For K2NaCl3 (I4/mmm), the volume per atom depends on the biaxial strain in the (001) plane. We look for the setting that gives 27.745 Å³, within 0.070 Å³, using PET-MAD-S 1.6 in UPET. The available settings are limited to -3, -2, -1 and 0 %. Other settings cannot be computed.

Our first run is at 0 %. It yields 28.268 Å³.

Here the result is too high. Since stretching a crystal usually gives it more volume, we can tell where to look rather than guess. The next run uses −1 %, and it yields 27.786 Å³.

The result lies within the tolerance, so no further runs are needed.